Which of 13 crystals of four elements has an elastic constant C11 of 133.0 GPa, within 20.0 GPa? Candidates are calculated one by one with PET-MAD-S 1.6 in UPET. Candidates and their mean nearest-neighbour distance, from earlier calculations:

| candidate | structure | mean nearest-neighbour distance (Å) |
|---|---|---|
| Ga4SbAs2P | R3m | 2.44 |
| Al3AsPN | P3m1 | 2.15 |
| TiNbSiC | R3m | 2.28 |
| Ga5InSb4As2 | P3m1 | 2.57 |
| GeBi2Te2Se2 | R3m | 2.90 |
| TiNb2MoN4 | P3m1 | 2.18 |
| Zr10AlGaSi6 | P-31m | 2.75 |
| Cd5Te2SeS2 | R3m | 2.63 |
| Sc2TaVO8 | I-4 | 1.87 |
| TiNb2AlC2 | P6_3/mmc | 2.28 |
| VW2CN2 | P3m1 | 2.14 |
| In2CuBiSe2 | I-4m2 | 2.60 |
| Ti2VCN2 | P3m1 | 2.09 |

Earlier results for crystals of four elements show that a larger mean nearest-neighbour distance mostly goes with a lower elastic constant C11. This guides the choice.

1. Starting with TiNbSiC gives 283.1 GPa.
2. The last result is above the target, so the search moves to a larger mean nearest-neighbour distance. In2CuBiSe2, with 2.60 Å, gives 80.5 GPa.
3. Joining the last two results by a straight line points to a mean nearest-neighbour distance of roughly 2.52 Å. Ga5InSb4As2 lies nearest with 2.57 Å and yields 97.1 GPa.
4. Below target, so Ga4SbAs2P is chosen for its smaller mean nearest-neighbour distance of 2.44 Å. It yields 119.4 GPa.

With this result, the crystal sought is identified.